**Zn2Si (antifluorite): biaxial strain in the (001) plane required for a given density**

For Zn2Si (antifluorite), which biaxial strain in the (001) plane gives a density of 5.38 g/cm³ within 0.01 g/cm³? Calculations with r2SCAN in the unnamed code decide. Restriction: the setting is limited to -2, -1, 0, +1 and +2 %.

Starting at 0 %: 5.30 g/cm³. The value so far is too low. Since stretching a crystal usually lowers its density, the next setting is −2 %, on the side this indicates. It gives 5.39 g/cm³. That meets the target of 5.38 g/cm³ within the tolerance, so no further run is needed. For exactly 5.38 g/cm³, interpolation between runs points to about −1.78 %.